Finding a crystal with a chosen volume per atom among crystals of four elements

We look for a crystal among 11 crystals of four elements whose volume per atom is 26.43 Å³, to within 0.70 Å³. Each candidate is calculated in turn with LDA, using CP2K 2026.2.

Known values of the mean atomic mass for the candidates are collected in this table.

| candidate | mean atomic mass (u) |
|---|---|
| MgCdPb2As4 (I-4) | 106.4 |
| Ga5InSb5As (Pmm2) | 95.6 |
| Ga2InSb2P (P3m1) | 88.1 |
| Mg2GaAgSe4 (I-42m) | 67.8 |
| Y2Sc5InN8 (Cmmm) | 39.3 |
| CaTi2PbO6 (P4mm) | 43.9 |
| BiSb3Te2Se4 (Cm) | 114.5 |
| AlGaBiAs (I2_12_12_1) | 95.2 |
| MgCu2SiSe4 (I-42m) | 61.9 |
| MnBiSbTe4 (R3m) | 128.0 |
| Sc2GaInN4 (Cmmm) | 41.3 |

For crystals of four elements, previous results indicate that the volume per atom is mostly larger where the mean atomic mass is higher. This trend is used to choose candidates.

1. The search begins with Mg2GaAgSe4. Its calculated volume per atom is 24.81 Å³.
2. That is below the target, so we choose Ga2InSb2P, whose mean atomic mass of 88.1 u is higher. It gives 26.91 Å³.

This crystal therefore meets the requirement, which completes the search.